# Selecting from crystals that contain aluminium by maximum zone-centre phonon frequency without LO shift

Target: a maximum zone-centre phonon frequency without LO shift of 532.6 cm⁻¹, tolerance 10.0 cm⁻¹, among 9 crystals that contain aluminium. The calculations use MACE-MPA-0+D3(BJ) in MACE 0.3.16 and treat one candidate at a time.

The volume per atom of each candidate is known from earlier calculations and appears below.

| candidate | structure | volume per atom (Å³) |
|---|---|---|
| BaAl2PbO6 | I-42m | 11.4 |
| AlIn7As2P6 | Pm | 25.8 |
| YAlIn2N4 | I4/mmm | 12.2 |
| Na2Al2SeS3 | C2 | 22.5 |
| Mg4NbAlO8 | I-4 | 12.8 |
| Ti3AlN | Pm-3m | 13.6 |
| Al2GaInO6 | R3 | 9.8 |
| BaZrAl2O6 | P4/mmm | 10.6 |
| BaHfAl2O6 | Imm2 | 11.1 |

In crystals that contain aluminium, a larger volume per atom usually comes with a lower maximum zone-centre phonon frequency without LO shift, according to earlier results. The search relies on this.

The candidate AlIn7As2P6 goes first and gives 411.4 cm⁻¹.

Since the value is too low, we choose Ti3AlN, whose volume per atom is smaller at 13.6 Å³. Its result is 531.0 cm⁻¹.

That is within the tolerance, so this crystal is the one sought. The search stops here.